Among 8 crystals of space group P31m, I look for one with a minimum direct gap of 0.5 eV, allowing 0.1 eV either way. Each candidate is calculated separately with PBE+D3(BJ) in VASP. I start from the formation energy of each candidate, known from earlier calculations:

```
candidate      formation energy (eV/atom)
Ga3In9TeSe6S5                     −0.5014
Sb2I3Cl3                          −0.7912
Ca6Bi3Br2Cl                       −1.3479
Hf3SeS5                           −1.6359
Ca6Sb3Br2Cl                       −1.4641
Ca6As3Br2Cl                       −1.6398
Ca6P3Br2Cl                        −1.6653
Ga6In6TeSe9S2                     −0.4868
```

Within crystals of space group P31m, the earlier data show that a higher formation energy usually means a smaller minimum direct gap. This guides which crystal I look at next. My first calculation is for Ca6As3Br2Cl, and it gives 1.9 eV. Since the value is too high, I choose a crystal with a higher formation energy, namely Ga6In6TeSe9S2 at −0.4868 eV/atom. Its result is 0.6 eV. That matches the target of 0.5 eV, and I stop after two runs.